## Crystals of three elements: locating a target minimum direct gap

Given 12 crystals of three elements, we look for one whose minimum direct gap equals 2.49 eV within 0.20 eV, calculating candidates one by one with BLYP in Quantum ESPRESSO. Structural relaxation was carried out separately, with PBEsol, prior to these calculations. The candidates and their known mean atomic masses:

```
candidate  structure  mean atomic mass (u)
Ag3AsO3          R3c                  63.8
ScIn3O6           R3                  48.5
ScGaO3            Cm                  32.5
HfSi2O6         C222                  36.7
Ga3AlN4           Pm                  36.5
Ta2Pb3O8          C2                  85.5
NaTaSe3          R3c                  88.2
NaPF6            R-3                  21.0
AlTlP2           R3m                  73.3
ScAlN2      I4_1/amd                  25.0
GaIn3O6           R3                  51.0
ZnSO4          F-43m                  26.9
```

In earlier results for crystals of three elements, crystals with a higher mean atomic mass mostly have a smaller minimum direct gap. This rule, which applies to crystals of three elements, directs the search.

For GaIn3O6, the first candidate, the calculation gives 1.57 eV. The result falls short of the target. We therefore choose HfSi2O6, whose mean atomic mass is lower (36.7 u), and obtain 5.24 eV. From the last two results, a linear estimate gives a mean atomic mass of roughly 47.4 u. Among the candidates left, ScIn3O6 is nearest with 48.5 u. The result is 2.39 eV. This crystal is the one sought, and the search ends.